Calculations with mBJ (VASP) were run on one candidate after the other to find which of 9 crystals with the spinel structure has a band gap of 3.365 eV, with a tolerance of 0.200 eV. For every crystal, the structure entering these calculations had first been relaxed with PBEsol. Below, the candidates are listed together with their mean atomic mass, which is known beforehand.

```
candidate,mean atomic mass (u)
In2CdO4,58.01
Mg2TiO4,22.92
MgCr2Se4,63.45
In2CdS4,67.18
Lu2HgS4,96.97
Mg2SiS4,29.28
Lu2MgS4,71.78
Zn2GeO4,38.20
ZnAl2O4,26.19
```

In earlier results for crystals with the spinel structure, a higher mean atomic mass usually came with a smaller band gap. Candidates were selected with this in mind.

Calculation starts with In2CdO4, which gives 3.062 eV. Since the value falls short, a candidate with a lower mean atomic mass comes next. That is Zn2GeO4 (38.20 u), which gives 3.510 eV. This crystal is therefore the one sought, and the search ends here.